**A screen of sheets that contain selenium for a target minimum direct gap**

The question is which of 14 sheets that contain selenium has a minimum direct gap of 1.143 eV, within 0.040 eV. The minimum direct gap is calculated for one candidate at a time with PBE+D3(BJ) in GPAW 26.7.0.

The table below lists one value per candidate. That value is the mean nearest-neighbour distance, taken from earlier calculations.

```
candidate,form,mean nearest-neighbour distance (Å)
BiAsTeSe2,"parallel, Te over Se",2.83
Sb4Te5Se,single layer,2.99
ZrSeS,5 layers,2.60
HfSn3Se8,3 layers,2.70
WTeSe,"parallel, Te over W",2.60
Sc2Sb2Te5Se,single layer,2.88
SiSeS,"parallel, Se over Se",2.37
Ga3SeS2,single layer,2.38
SiSnSe2S2,single layer,2.44
MoTeSe,4 layers,2.59
YBiSe2S,2 layers,2.79
AgSbP2Se6,2 layers,2.33
Bi2Se2S,2 layers,2.87
Bi2SbAsTe5Se,2 layers,2.94
```

Earlier results for sheets that contain selenium show a trend. Those with a larger mean nearest-neighbour distance mostly have a smaller minimum direct gap. This guides the choice of candidate.

For HfSn3Se8, the first candidate, the minimum direct gap is 0.368 eV.

The result falls short. Next comes Ga3SeS2, with a smaller mean nearest-neighbour distance of 2.38 Å. The calculation gives 2.327 eV.

The last two results, joined by a straight line, suggest a mean nearest-neighbour distance of about 2.57 Å. Among those left, MoTeSe (2.59 Å) is closest, and it gives 1.289 eV.

The value is too high. The search moves to a larger mean nearest-neighbour distance. For ZrSeS, with 2.60 Å, the result is 1.152 eV.

The result for ZrSeS is 1.152 eV. This satisfies the target. In total, four runs were needed.